Screening crystals that contain gallium for a given minimum direct gap

The aim is to find, among 11 crystals that contain gallium, a crystal whose minimum direct gap is 1.000 eV within 0.030 eV. Each candidate is calculated in turn with r2SCAN+D4 in VASP. The calculations start from structures already relaxed with PBE+D3(BJ).

The table gives the mean atomic mass, already known, for every candidate.

```
candidate    structure  mean atomic mass (u)
GaIn3S4           P3m1                  67.8
Ga3InSe3S         P3m1                  74.1
Ga2TeSe          P-3m1                  86.5
GaIn3Te2Se2       P3m1                 103.4
GaInTe2            R3m                 109.9
GaCuCl4           Cmmm                  45.8
GaTe               R3m                  98.7
Ga2TeSe           P3m1                  86.5
Ga2SeS            P3m1                  62.6
Ga4TeSe3          P3m1                  80.4
Ga3InTeSe3        P3m1                  86.1
```

For crystals that contain gallium, earlier results show that the minimum direct gap is mostly smaller when the mean atomic mass is higher, so the next candidate is chosen with that in mind.

1. Calculated first, Ga2TeSe (P3m1) gives a minimum direct gap of 0.472 eV.
2. The value falls short, so the next candidate has a lower mean atomic mass: Ga2SeS (62.6 u), giving 1.573 eV.
3. Linear estimate from the last two results: a mean atomic mass of about 75.0 u. The closest remaining candidate is Ga3InSe3S, at 74.1 u, giving 1.111 eV.
4. A straight line through the last two results puts the target at a mean atomic mass of about 76.9 u. Of those left, Ga4TeSe3 comes nearest (80.4 u), and it gives 0.933 eV.

The results and the rule behind the search point to a mean atomic mass between 74.1 u and 80.4 u, and none of the untried candidates lies within that range. Of the crystals computed in four runs, Ga4TeSe3 came closest, at 0.933 eV.